## The maximum gap near the Fermi level of point defects in crystals that contain zirconium: a screening for a specified value

This search aims to identify, among 12 point defects in crystals that contain zirconium, one whose maximum gap near the Fermi level equals 1.0 eV within 0.2 eV. The maximum gap near the Fermi level of each candidate is computed individually with r2SCAN in the unnamed plane-wave code. For each candidate, the change in volume per atom has already been calculated. The values are as follows.

\begin{tabular}{lrrr}
\hline
candidate & crystal structure & defect & change in volume (\%) \\
\hline
ZrSiC2 & P6\_3mc & Ta-doped, cell of 32 atoms & -1.093 \\
ZrO2 & I4\_1/amd & La-doped, cell of 54 atoms & 2.204 \\
ZrHfSi2O8 & I-4m2 & Ge-doped, cell of 48 atoms & 0.948 \\
LiZrAlPd & F-43m & Ta-doped, cell of 32 atoms & -0.734 \\
ZrPtSn & half-Heusler & Ga-doped, cell of 48 atoms & -0.412 \\
Zr3GeO8 & Cmmm & Sb-doped, cell of 48 atoms & 0.073 \\
ZrTi2Pb3O9 & Pmm2 & F-doped, cell of 30 atoms & -2.325 \\
SrZrTeO6 & P312 & Ti-doped, cell of 54 atoms & -1.070 \\
ZrSiO4 & I4\_1/a & In-doped, cell of 60 atoms & 2.401 \\
Ba2ZrHfO6 & P4/mmm & 8.33\% F & 1.021 \\
Ba2ZrO4 & I4/mmm & Cs-doped, cell of 35 atoms & 1.082 \\
Ba2ZrTiO6 & Amm2 & Sr-doped, cell of 40 atoms & -0.665 \\
\hline
\end{tabular}

For point defects in crystals that contain zirconium, the maximum gap near the Fermi level is mostly larger where the change in volume per atom is larger, according to earlier results. This relation informs the selection. The first crystal taken up is Ba2ZrHfO6 with 8.33% F, and its maximum gap near the Fermi level is found to be 3.9 eV. Because the result lies above the target, the choice falls on a crystal with a smaller change in volume per atom, namely Ta-doped ZrSiC2 (-1.093 %). The calculated value is 0.7 eV. A straight line through the last two results puts the target at a change in volume per atom of about -0.895 %. Of the remaining candidates, Ta-doped LiZrAlPd comes closest (-0.734 %), and it gives 0.9 eV. The result matches the target of 1.0 eV within the tolerance, so this crystal is the one sought, found after three runs.